### Finding the biaxial strain in the (110) plane that gives Sr2MnCoO6 (P4/mmm) the wanted density

We want the biaxial strain in the (110) plane that brings the density of Sr2MnCoO6 (P4/mmm) to 5.578 g/cm³, allowing 0.006 g/cm³ either way. Calculations with PET-OMat-S in UPET 0.3.1 settle this. The settings we can compute are limited to -1.5, -1, -0.5 and 0 %.

Our first run is at 0 % and gives 5.499 g/cm³.
The value so far is too low. Since stretching a crystal usually lowers its density, the next setting to try is -1 %, which gave 5.574 g/cm³.
That falls within the tolerance, which finishes the search after two runs.